**The minimum direct gap of crystals that contain gallium: a search for a given value**

The question was which of 10 crystals that contain gallium had a minimum direct gap of 3.0 eV, within 0.1 eV. The minimum direct gap was calculated for one candidate at a time with LDA in FLEUR. Relaxation of the crystal structures had been carried out beforehand with PBEsol.

The mean atomic mass of each candidate was already known and is listed in the following table.

```
candidate  structure  mean atomic mass (u)
Al2GaN3        I-4m2                  27.6
ScAlGa2N4      P-42m                  33.4
GaBP2          P-4m2                  35.6
ScGaO3      P6_3/mmc                  32.5
GaB2SbAs2      I-4m2                  60.5
YScGa2N4         R3m                  41.2
YGaInN3         P3m1                  52.6
Ga4SbAsP2       Pmm2                  67.2
Ga2InN3        P-3m1                  49.4
GaInCu2O4       C2/m                  47.0
```

For crystals that contain gallium, a higher mean atomic mass had mostly coincided with a smaller minimum direct gap in earlier results, so candidates were selected with this in mind. For the first candidate, Ga2InN3, the calculation gave a minimum direct gap of 1.1 eV. To bring the value up, the search moved to a lower mean atomic mass: ScGaO3, with 32.5 u, gave 3.0 eV. It was thus the crystal the search had aimed at, and no further candidates were examined.